Which strain along [100] under uniaxial stress gives B3PN2 (Imm2) a volume per atom of 7.83 Å³? The tolerance is 0.01 Å³. Runs with GFN1-xTB in tblite settle this. Only the settings -1.6, -0.8, 0, +0.8 and +1.6 % are available for runs.

Run one is at +1.6 %. It gives 7.87 Å³. The result up to now is too high. The relevant fact is that stretching a crystal usually gives it more volume. This points toward 0 %. At 0 % the value is 7.78 Å³.

A linear estimate from the last two runs puts the target near +0.89 %. The run is made at +0.8 %, the closest setting. The result is 7.83 Å³. The tolerance is met. The search is complete after three runs.